The aim is to find which of 8 bromine-doped crystals that contain chlorine has a gap between filled and empty levels of 4.8 eV, within 0.1 eV. The gap between filled and empty levels is calculated with PBEsol in Quantum ESPRESSO 7.5, one candidate at a time. Earlier calculations provide the distance to the site's neighbours for every candidate. These values are collected in the following table.

```
candidate  crystal structure                             defect  mean distance to neighbours (Å)
NaCl               rock salt         Br-doped, cell of 54 atoms                           2.8824
MgZn3Cl8                  P1         Br-doped, cell of 24 atoms                           2.3981
RbK2Cl3               I4/mmm         Br-doped, cell of 30 atoms                           3.2551
CdCl2                      –  Br-doped, sheet, cell of 36 atoms                           2.7500
SrCl2                   Pnnm         Br-doped, cell of 24 atoms                           3.0011
ZrNCl                      –  Br-doped, sheet, cell of 24 atoms                           2.7413
Cs2TiCl6               Fm-3m         Br-doped, cell of 36 atoms                           2.5196
TlCl                    Cmcm         Br-doped, cell of 24 atoms                           3.2016
```

Among bromine-doped crystals that contain chlorine, a larger distance to the site's neighbours has mostly gone together with a larger gap between filled and empty levels in earlier results, and the search uses this as a guide.

The first candidate is Br-doped TlCl, and its gap between filled and empty levels comes out as 2.1 eV. The value is below the target. The next candidate therefore has a larger distance to the site's neighbours: Br-doped RbK2Cl3, at 3.2551 Å, gives 4.9 eV. This is the crystal the search was looking for, so no further candidates need to be checked.